### Tuning the mean nearest-neighbour distance of Al2Ga2Se3S (P3m1) by pressure

Sought: the pressure that gives Al2Ga2Se3S (P3m1) a mean nearest-neighbour distance of 2.4110 Å ± 0.0020 Å. Method: r2SCAN+D3(BJ). Program: GPAW. Calculations are available only at 0, 1, 2, 3 and 4 GPa.

At 0 GPa, the calculation yields 2.4208 Å. It is known that pressure usually brings the atoms closer together. As the value so far is too high, the search continued with 1 GPa. The result was 2.4119 Å. This is within the tolerance of the target, and the search ends.